Searching among crystals of space group Amm2 for a chosen effective hole mass

The question here is which of 8 crystals of space group Amm2 has an effective hole mass of 3.066 mₑ, within 0.050 mₑ. The effective hole mass is calculated with r2SCAN in the unnamed plane-wave code, one candidate at a time. The crystal structures had been relaxed beforehand with PBEsol.

The table below lists the band gap of each candidate, taken from earlier calculations.

```
candidate  band gap (eV)
RbZr2FeO6            1.4
KScZr2O6             4.0
GaTlTeSe             0.7
KScTi2O6             2.9
ZrHf3Se8             0.5
MoPbO5               0.4
ZrTiPb2O6            2.6
MgHfTiO5             3.5
```

Since earlier results for crystals of space group Amm2 show that a larger band gap mostly goes with a larger effective hole mass, this trend serves as a guide in the search. The first candidate is RbZr2FeO6, and its effective hole mass comes out as 1.846 mₑ. That falls short, so a crystal with a larger band gap is next. For MgHfTiO5, with a band gap of 3.5 eV, we find 3.049 mₑ. That settles the search: this crystal is the one that was looked for.